# Which of the films with (10-10) faces has the wanted surface energy

We look among 12 films with (10-10) faces for one with a surface energy of 1.32 J/m², within 0.09 J/m². The surface energy is calculated with PBE in VASP, one candidate after another.

The following table gives the mean nearest-neighbour distance for each candidate. All values come from earlier calculations.

| candidate | crystal structure | film | mean nearest-neighbour distance (Å) |
|---|---|---|---|
| LiZnSb(10-10) | P6_3mc | 11.6 Å | 2.6565 |
| PdSb(10-10) | NiAs type | 7.2 Å | 2.7053 |
| NiCuTe2(10-10) | P-3m1 | 3.6 Å | 2.6223 |
| ZnS(10-10) | P6_3mc | 4.4 Å | 2.2007 |
| Al3GaIn2N6(10-10) | P31m | 14.8 Å | 1.9289 |
| Hf3CN2(10-10) | P-3m1 | 5.6 Å | 2.0748 |
| ZrTaB2(10-10) | R-3m | 3.9 Å | 2.1828 |
| ZnSe(10-10) | wurtzite | 3.5 Å | 2.4040 |
| ZnNiSn2(10-10) | P-3m1 | 7.3 Å | 2.5643 |
| Sc2GaN3(10-10) | P-3m1 | 10.9 Å | 2.0665 |
| ZrHfC2(10-10) | R-3m | 5.7 Å | 2.1415 |
| Zr3CN2(10-10) | P-3m1 | 8.5 Å | 2.1561 |

To guide the choice, we rely on earlier results for films with (10-10) faces: in these, a larger mean nearest-neighbour distance is mostly found together with a lower surface energy.

For ZnSe(10-10), the first candidate, the calculation yields 0.22 J/m². We are below the target, so a crystal with a smaller mean nearest-neighbour distance comes next. For ZrHfC2(10-10), with 2.1415 Å, the value is 3.69 J/m². We are above the target, so a crystal with a larger mean nearest-neighbour distance comes next. For ZnS(10-10), with 2.2007 Å, the value is 0.73 J/m². If the value changed linearly with the mean nearest-neighbour distance, the target would lie at about 2.1889 Å. Of the candidates still open, ZrTaB2(10-10) (2.1828 Å) is the closest, and it gives 2.75 J/m². At this point the search has come up empty. Read through the rule that steered the search, the results so far suggest that the crystal we want should have a mean nearest-neighbour distance between 2.1828 Å and 2.2007 Å. None of the candidates we have not yet tried has a value in that window. Of all the crystals computed, ZnS(10-10) came closest, at 0.73 J/m².